## Search over biaxial strain in the (001) plane for a given density of CdPb3Te4 (Pm-3m)

The runs below seek the biaxial strain in the (001) plane at which CdPb3Te4 (Pm-3m) has a density of 7.89 g/cm³, within 0.02 g/cm³. All of them were carried out with PET-OMAD-S in UPET. Because runs are possible only at 0, +0.8, +1.6 and +2.4 %, any setting outside this list lies beyond what the data set can address.

Starting at +2.4 %, the value obtained is 7.73 g/cm³. The result up to here was too low. Given that stretching a crystal usually lowers its density, the appropriate next setting was +0.8 %, and it gave 7.96 g/cm³.

From a straight line through the previous two points, the target should lie at about +1.29 %. The run at +1.6 %, the closest setting available, returns 7.84 g/cm³. No setting met the tolerance. +0.8 % and +1.6 % are neighbouring settings whose results lie on either side of the target of 7.89 g/cm³, but neither comes close enough. The closer of the two is +1.6 %, with 7.84 g/cm³, and a straight line between the two results reaches the target at about +1.27 %.